Goal: find the pressure at which the band gap of Sr2NbBiO6 (I4/m) reaches 2.551 eV, within 0.010 eV. We run mBJ calculations in VASP. We take structures that were relaxed beforehand with PBEsol, not with the method of these calculations. The only settings we can calculate are 0, 2.5, 5 and 7.5 GPa.

At 2.5 GPa the calculation returns 2.618 eV. That is too high, and one run does not show which way to go. A second run at 7.5 GPa gives 2.520 eV.

We fit a straight line to the last two runs, which hits the target near 5.9 GPa. The run at 5 GPa, closest to that, gives 2.569 eV. No setting meets the target. The neighbouring settings 5 GPa and 7.5 GPa bracket 2.551 eV, yet both miss the tolerance. 5 GPa comes closest at 2.569 eV, and linear interpolation puts the target near 5.9 GPa.